### Finding the pressure that gives Ti2TeSe2S (P3m1) the wanted mean nearest-neighbour distance

The aim is to locate the pressure for which Ti2TeSe2S (P3m1) has a mean nearest-neighbour distance of 2.5201 Å, accurate to 0.0020 Å, and SIESTA calculations at the LDA level serve this purpose. Only the settings 0, 2, 4 and 8 GPa are accessible to the calculations, which restricts the comparison to these points.

Starting at 0 GPa, one obtains 2.5323 Å. The result so far was too high, and since pressure usually brings the atoms closer together, the next run used 2 GPa, which gave 2.5204 Å. As this result falls within the tolerance around the target of 2.5201 Å, the search stopped at this point.